For WSi2 (I4/mmm), we look for the share of Si replaced by As that brings the lattice parameter c to 7.865 Å, allowing a tolerance of 0.009 Å. Each run is a PBE calculation in VASP. We are restricted here to a fixed set of settings, namely 0, 5.56, 10 and 25 %.

We start with 25 % and obtain 8.052 Å. Too high at the first, end-of-range setting. That leaves settings on one side only. The next, 5.56 %, gives 7.901 Å. A straight line through the last two runs reaches the target at about 0.9 %. The nearest setting available is 0 %, which gives 7.869 Å. This is within the tolerance, so the search ends here.